## A crystal with a given formation energy among crystals that contain aluminium

Among 14 crystals that contain aluminium, we look for one with a formation energy of -0.927 eV/atom, to within 0.050 eV/atom. Candidates are calculated one after another with PET-OMAD-S in UPET. From earlier calculations, the candidates have the following mean nearest-neighbour distances:

```
candidate,mean nearest-neighbour distance (Å)
Al3In2As5 (R3m),2.489
AlAgSiTe4 (I-4),2.589
Nb6AlP (Pm-3),2.588
YAlGa2N4 (P3m1),1.962
Al2In2SbAs2P (Amm2),2.503
Y2AlBN4 (Pmm2),1.840
ScAlGaBP4 (P1),2.187
Ti2AlC (R-3m),2.287
AlIn3Sb3As (Amm2),2.687
ScAlN2 (Pmmn),2.072
Sc2AlGaN4 (P4/mmm),2.137
BaSrAl8 (C2/m),2.805
Al2InP3 (I-4m2),2.401
ZrHf3Al2C2 (P3m1),2.436
```

The choice of candidate rests on a trend from earlier results for crystals that contain aluminium. Those with a larger mean nearest-neighbour distance mostly show a higher formation energy.

First comes Ti2AlC, whose formation energy is -0.739 eV/atom.

Above the target: the next choice is ScAlGaBP4, with a smaller mean nearest-neighbour distance of 2.187 Å, giving -0.381 eV/atom.

For ScAlGaBP4, the result lies further from the target than before. This shows that the mean nearest-neighbour distance does not determine everything. Since the last value exceeds the target, a candidate with a smaller mean nearest-neighbour distance is chosen. Y2AlBN4 (1.840 Å) gives -0.925 eV/atom.

This crystal is the one sought, and the search ends.